Biaxial strain in the (010) plane required for a target minimum direct gap in NaLaZr2O6 (Pmma)

At which biaxial strain in the (010) plane does the minimum direct gap of NaLaZr2O6 (Pmma) come to 3.57 eV, to within 0.01 eV? Calculations with PBE in Quantum ESPRESSO are used to find out. Calculations are available only at the following settings: 0, +1.2, +2.4 and +3.6 %.

Run 1 at 0 % gives 3.66 eV. Starting from an end setting gave a result that is too high. The search therefore proceeds in the one direction left open, to +1.2 %, where the result is 3.61 eV.

A linear estimate from the last two points puts the target near +2.2 %. The run at +2.4 %, the closest available setting, gives 3.57 eV. This is within the tolerance, and the search ends.

A complete list of the runs, in order of execution, follows.

| strain (%) | minimum direct gap (eV) |
|---|---|
| 0 | 3.66 |
| 1.2 | 3.61 |
| 2.4 | 3.57 |